Question: which pressure gives SiO2 (P6_3/mmc) a volume per atom of 16.865 Å³, to within 0.030 Å³? Runs with VASP at the PBE level settle it. The possible settings are 0, 2, 4 and 6 GPa, and no others.

Starting at 0 GPa, we obtain 17.305 Å³.

The value so far is too high. Since pressure lowers the volume per atom, the next setting is 2 GPa, which gives 17.075 Å³.

A straight line through the last two runs reaches the target near 3.8 GPa. The nearest available setting, 4 GPa, gives 16.859 Å³.

This lies close enough to the target of 16.865 Å³, and the search is complete after three runs.